## Pressure as a control on the effective hole mass of MgV2O6 (C2/m)

Calculations with PBEsol in VASP 6.6.1 are used to determine the pressure at which MgV2O6 (C2/m) has an effective hole mass of 1.837 mₑ, to within 0.002 mₑ. No settings other than 0, 2, 4 and 8 GPa were considered in the runs.

The search opens with a run at 2 GPa, which gives 1.841 mₑ. Being above the target, this result calls for a second run to fix the direction. At 4 GPa, the value is 1.837 mₑ. This meets the target of 1.837 mₑ within the tolerance, which concludes the search after two runs.